Here the question is which of 8 single layers has an ionisation energy of 6.497 eV, within 0.030 eV. To answer it, I calculate the ionisation energy with PBE+D4 in CP2K, one crystal at a time. Before these calculations, I relaxed the crystal structures with PBE. Earlier calculations give the band gap of each candidate, listed in the table below.

```
candidate,band gap (eV)
InSe,1.4
MgCd3I8,2.5
InTe,1.3
MgI2,3.7
Mg3CdI8,2.6
MgCdI4,2.4
CdI2,2.6
InS,1.6
```

Among single layers, a larger band gap mostly goes with a higher ionisation energy, as earlier results show. This tells me which candidate to try.

1. First I calculate InSe, which gives 5.952 eV.
2. Too low, so the next candidate should have a larger band gap. I pick MgCdI4, with 2.4 eV, which gives 6.513 eV.

The search ends with MgCdI4, whose value of 6.513 eV meets the target of 6.497 eV.